The question was which of 8 crystals of space group I-4m2 has a minimum optical phonon frequency of 43 cm⁻¹, within 1 cm⁻¹. We calculated the minimum optical phonon frequency for one candidate at a time with LDA in GPAW. Values of mean nearest-neighbour distance for all candidates were available from earlier calculations:

| candidate | mean nearest-neighbour distance (Å) |
|---|---|
| ScTaO4 | 1.9707 |
| BeCd2Se3 | 2.4244 |
| In3SbP2 | 2.5784 |
| Ga3As2P | 2.4014 |
| MgHg2Te3 | 2.7668 |
| AlIn2AsP2 | 2.4618 |
| GaIn2As3 | 2.5301 |
| Al3SbAs2 | 2.4869 |

Earlier results had shown that, for crystals of space group I-4m2, the mean nearest-neighbour distance and minimum optical phonon frequency mostly move in opposite directions, a larger mean nearest-neighbour distance going with a lower minimum optical phonon frequency. This informed the choice. The first candidate was MgHg2Te3, and its minimum optical phonon frequency came out as 23 cm⁻¹. This was too low, so a crystal with a smaller mean nearest-neighbour distance came next: In3SbP2, whose mean nearest-neighbour distance is 2.5784 Å. It gave 43 cm⁻¹. The target was met by In3SbP2 at 43 cm⁻¹.